To find which of 11 crystals that contain caesium has a band gap of 4.747 eV within 0.300 eV, I calculated the candidates one by one using GPAW 26.7.0 at the HSE06@PBE level. I took the structures from an earlier relaxation with r2SCAN. The mean atomic mass of each candidate is already known and is listed below.

| candidate | structure | mean atomic mass (u) |
|---|---|---|
| Cs2NaInCl6 | Fm-3m | 61.63 |
| CsRbPdBr5Cl | Imm2 | 84.42 |
| Cs2AgSbCl6 | Fm-3m | 70.81 |
| Cs2SiF6 | Fm-3m | 45.32 |
| CsAsO2 | Pbcm | 59.96 |
| Cs2NaAlF6 | Fm-3m | 42.98 |
| Cs3Sb2I9 | P-3m1 | 127.45 |
| Cs3HF2 | Immm | 72.96 |
| Cs3PtF5 | P4/mbm | 76.53 |
| CsRbIn2Cl6 | F-43m | 66.07 |
| Cs2TeI4Cl2 | I4/mmm | 107.99 |

Earlier results show a tendency among crystals that contain caesium: a higher mean atomic mass mostly goes with a smaller band gap. This served as a guide for the choice.

A first calculation for CsRbIn2Cl6 gave 2.109 eV.

With the result too low, a lower mean atomic mass was called for, and Cs2NaAlF6 (42.98 u) came next, giving 9.236 eV.

A straight line through the last two results put the target at a mean atomic mass of about 57.52 u. Of the remaining candidates, CsAsO2 came nearest (59.96 u) and gave 5.144 eV.

From the last two results, a linear estimate pointed to a mean atomic mass of about 61.61 u. Among the remaining candidates, Cs2NaInCl6 was closest, with 61.63 u, and its result was 4.467 eV.

That places the crystal within the tolerance, and the search among the candidates ended there.